The question was which of 17 crystals that contain tin has an effective electron mass of 0.296 mₑ, within 0.010 mₑ. The effective electron mass was calculated with rSCAN in VASP, for one candidate at a time. Before these calculations, the structures were relaxed with PBE. Listed below is the band gap of each candidate, taken from earlier calculations.

\begin{tabular}{lr}
\hline
candidate & band gap (eV) \\
\hline
Ge2SnO6 (C2) & 3.03 \\
SnSiO4 (F-43m) & 3.41 \\
SnC (R3m) & 0.91 \\
Si2GeSnO8 (Pm) & 2.66 \\
SiGeSnN4 (Pm) & 1.93 \\
Ge5SnN8 (Pm) & 1.78 \\
SnO2 (rutile) & 1.30 \\
ZrTiSn2O6 (Amm2) & 1.85 \\
Mg2GeSnO6 (R3) & 3.57 \\
SiGe3SnPbN8 (Pm) & 0.92 \\
GeSnBi2O7 (Imma) & 2.97 \\
SnPbO3 (cubic perovskite) & 1.75 \\
BaSrTiSnO6 (Pmmm) & 2.84 \\
Pt2Sn2SeS7 (Cm) & 0.92 \\
ZrSiGe3SnN8 (Pm) & 1.79 \\
HfSnO4 (P2/c) & 3.80 \\
Si4GeSnN8 (R3m) & 2.64 \\
\hline
\end{tabular}

The candidates were chosen with the help of earlier results for crystals that contain tin, in which a larger band gap mostly goes together with a larger effective electron mass. First, Ge2SnO6 was calculated, with a result of 0.490 mₑ. The result exceeded the target, and SnO2, whose band gap was 1.30 eV, was chosen for its smaller band gap. It gave 0.194 mₑ. A straight line through the last two results puts the target at a band gap of about 1.90 eV. Of the candidates left, SiGeSnN4 comes nearest (1.93 eV), and it gave 0.275 mₑ. Too low, so the search moved to a larger band gap, choosing Si4GeSnN8 at 2.64 eV. It gave 0.301 mₑ. This lies within the tolerance, and the search was stopped after four runs, with this crystal as the result.